The goal here is to find, among 13 crystals that contain potassium, one with a maximum zone-centre phonon frequency without LO shift of 202.8 cm⁻¹, within 40.0 cm⁻¹. Candidates were calculated one after another with SevenNet-0+D3(BJ) in SevenNet.

Previous calculations already provide the mean nearest-neighbour distance for all candidates. They are collected in the table.

```
candidate           mean nearest-neighbour distance (Å)
Rb2K3Cl5 (C2/m)                                   3.272
KLaSn2O6 (Amm2)                                   2.193
KLiTaNbS6 (R3)                                    2.381
K2CaH2I2 (P4/mmm)                                 2.803
RbKBi2F8 (P2/m)                                   2.391
K2BaMgP2O8 (P-3m1)                                1.836
K2HgF4 (I4/mmm)                                   2.347
RbKS (P4/nmm)                                     3.166
KNbSb2O6 (P4mm)                                   2.088
KScHf2O6 (Amm2)                                   2.097
KCdSb (P4/nmm)                                    3.153
KLaZr2O6 (P4/mmm)                                 2.239
KNa4AuSb2 (R-3m)                                  3.003
```

Within crystals that contain potassium, the mean nearest-neighbour distance and the maximum zone-centre phonon frequency without LO shift have mostly moved in opposite directions in earlier results: a larger mean nearest-neighbour distance, a lower maximum zone-centre phonon frequency without LO shift. That helps decide where to look. Starting with K2CaH2I2, the calculated maximum zone-centre phonon frequency without LO shift is 1034.2 cm⁻¹. The result lies above the target. We therefore moved to a larger mean nearest-neighbour distance and tried Rb2K3Cl5 (3.272 Å), which gives 150.8 cm⁻¹. A linear estimate from the last two results points to a mean nearest-neighbour distance near 3.244 Å. The closest remaining candidate is RbKS, at 3.166 Å, which yields 180.6 cm⁻¹. This crystal is the one we were looking for, so the search stops here.